The question is which of 9 films that contain silicon has a work function of 4.248 eV, within 0.030 eV. The work function is calculated for one candidate at a time with PBEsol in GPAW. Values of mean nearest-neighbour distance, known for each candidate from previous calculations, are summarised in the following table.

```
candidate       crystal structure    film  mean nearest-neighbour distance (Å)
Ta3SiGe5(001)                  C2  20.1 Å                                 2.62
NiRuSi2(001)                 P2_1   9.1 Å                                 2.36
LaRu2Si2(100)              I4/mmm   8.4 Å                                 2.51
ZrPtSi2(010)               Pmc2_1  13.8 Å                                 2.54
CoNiSi4(11-20)               R-3m   7.5 Å                                 2.31
TiTaSi4(010)                 P2/c   8.6 Å                                 2.54
HfTiSi4(110)                 F222   8.5 Å                                 2.53
PdPtSiGe(100)              Pmn2_1   8.9 Å                                 2.41
NbWSi4(100)                  C2/m   4.0 Å                                 2.52
```

Among films that contain silicon, a larger mean nearest-neighbour distance has mostly been found together with a smaller work function in earlier results. The choice of the next candidate was guided by this.

A first calculation for PdPtSiGe(100) yields 4.810 eV. The value lies above the target, and a candidate with a larger mean nearest-neighbour distance is taken: LaRu2Si2(100) (2.51 Å), which gives 4.261 eV. This crystal is therefore the one that was sought, and the search ends after two runs.